Aim of these runs: find the biaxial strain in the (0001) plane at which the volume per atom of GaCuO2 (R-3m) comes to 11.08 Å³ within 0.03 Å³. Method: PET-OMAD-S, program: UPET. My calculations are restricted to -1, 0, +1 and +2 %, so the answer has to come from those runs.

First run at 0 %: 10.91 Å³.

Stretching a crystal usually gives it more volume. With the current value too low, that points me to +1 %, and the run there gives 11.08 Å³. Close enough to 11.08 Å³. I stop the search after two runs.